Our goal: tune the biaxial strain in the (0001) plane until the density of InF3 (R-3c) comes to 4.703 g/cm³, to within 0.010 g/cm³. Each run is a MACE-MPA-0+D3(BJ) calculation done in MACE. The list of possible settings is short: -3, -2, -1 and 0 %. Nothing outside that list can be run.

Starting at 0 %, we get 4.638 g/cm³.

The result is too low. It helps to recall that stretching a crystal usually lowers its density. Following that, we try -1 %, which gives 4.703 g/cm³. That is within the tolerance of the target, so the search ends here.